Among 16 crystals of space group P3m1, we searched for one with a maximum zone-centre phonon frequency without LO shift of 342.6 cm⁻¹, within 20.0 cm⁻¹, calculating one candidate at a time with MACE at the MACE-MPA-0+D3(BJ) level. The following table lists the mean atomic mass, already known, for each of the candidates.

```
candidate	mean atomic mass (u)
MgZnCdSe3	73.2
Sn3Se4S2	81.8
CdHgTeSe	129.9
YScInN3	48.5
Zr2Hf3Se7S3	91.1
ScAl2InN4	33.7
ScInN2	46.9
MgZnCdS3	49.7
Sn5Se2S8	67.2
SiGe2SnO8	35.0
AlIn2Sb3	103.7
Al6SbAs5	54.9
MgZnCdO3	41.7
La5ScO9	58.9
Sn3Se2S4	71.4
MgZnCdTe3	97.5
```

Among crystals of space group P3m1, a higher mean atomic mass has mostly gone with a lower maximum zone-centre phonon frequency without LO shift in earlier results, and the choice of candidates is guided by this.

The first candidate is YScInN3, with a calculated maximum zone-centre phonon frequency without LO shift of 562.9 cm⁻¹.

With the result above the target, we turned to MgZnCdSe3, whose mean atomic mass of 73.2 u is higher, and found 309.2 cm⁻¹.

On a linear estimate from the two most recent results, the target corresponds to a mean atomic mass near 69.9 u. The closest remaining candidate is Sn3Se2S4, at 71.4 u. Its result is 336.6 cm⁻¹.

This crystal is therefore the one that was looked for, and the search ends after three runs.